This example searches among 13 crystals that contain silicon. The goal is a minimum direct gap of 9.7 eV, within 0.2 eV. Each run calculates one candidate with GLLB-SC in GPAW. Before these calculations, the structures had been relaxed with PBE. Each candidate comes with a known mean atomic mass, shown in the table.

\begin{tabular}{lr}
\hline
candidate & mean atomic mass (u) \\
\hline
Si5SnC6 (P31m) & 27.60 \\
Si3Ge5 (P-43m) & 55.93 \\
SiO2 (P4\_12\_12) & 20.03 \\
Si4Ge5Sn (Cm) & 59.42 \\
Si4Ge (C2/m) & 36.99 \\
Si3Sn (Fmm2) & 50.74 \\
SiGe2Sn (I-42d) & 73.01 \\
Si9Sn (I-4) & 37.15 \\
SiO2 (fluorite) & 20.03 \\
Hf3SiO8 (C2/m) & 57.63 \\
ZrSi2N4 (Cc) & 29.06 \\
Si7Ge9 (P3m1) & 53.14 \\
MgSiAs2 (I-42d) & 50.56 \\
\hline
\end{tabular}

Among crystals that contain silicon, a higher mean atomic mass mostly goes with a smaller minimum direct gap. This is known from earlier results, and it guides our choice. The search begins with Si3Sn, which gives 0.6 eV. The value is below the target. The next candidate should have a lower mean atomic mass. We take SiO2 (P4_12_12), whose mean atomic mass is 20.03 u. The result is 9.8 eV. This crystal is the one we were looking for.